Exercise: at which biaxial strain in the (110) plane does the mean nearest-neighbour distance of SiGe (zinc blende) reach 2.4128 Å, within 0.0020 Å? We answer this with calculations using PBEsol in Quantum ESPRESSO 7.5. The runs can be done at -1, 0, +1 and +2 %. No other settings are possible.

The first run is at 0 %. It gives 2.3981 Å.

We have a value that is too low. It is known that stretching a crystal usually moves its atoms apart. This points to +2 % as the next setting. That run gives 2.4120 Å.

This value is close enough to the target of 2.4128 Å. The search stops here.